## Selecting among crystals that contain oxygen by their Young's moduli

Using MACE 0.3.16 at the MACE-MPA-0 level, I search 13 crystals that contain oxygen for a Young's modulus of 171.9 GPa, with a tolerance of 8.0 GPa, calculating one candidate at a time.

For each candidate, earlier calculations provide the volume per atom, which I list below.

```
candidate	structure	volume per atom (Å³)
AlInCO	P6_3mc	13.0
ZrGe2SnO6	P4/mmm	13.8
TiGe3As4O2	P1	23.5
Hf6CO	P312	17.7
Zn2CdCu2O5	R3m	13.0
Cd2SO	P4/mmm	17.0
LaTaPb2O6	C2/m	15.8
ZrHfNb2O8	P2/m	10.9
Si2SnCO8	C2	12.6
YTaO4	Pbcn	13.1
BeTeO4	I-4	14.8
Ga2Si2O7	C2/c	11.4
LiAl5O8	Pmna	9.1
```

Since earlier results for crystals that contain oxygen mostly pair a larger volume per atom with a lower Young's modulus, I use the volume per atom to pick which candidate to try.

I start with LaTaPb2O6, whose Young's modulus comes out as 98.1 GPa. With the result below the target, I move to Si2SnCO8, whose volume per atom of 12.6 Å³ is smaller. The calculation gives 69.6 GPa. The value for Si2SnCO8 runs against the expected trend, so I cannot rely on the volume per atom alone. With the result below the target, I move to LiAl5O8, whose volume per atom of 9.1 Å³ is smaller. The calculation gives 297.0 GPa. Drawing a straight line through the two most recent results, I place the target at a volume per atom of about 11.0 Å³. Among those left, ZrHfNb2O8 (10.9 Å³) lies nearest and gives 240.4 GPa. With the result above the target, I move to Ga2Si2O7, whose volume per atom of 11.4 Å³ is larger. The calculation gives 165.2 GPa. I therefore take this crystal as the one I was looking for, since its result meets the target within the tolerance. In total I made five runs.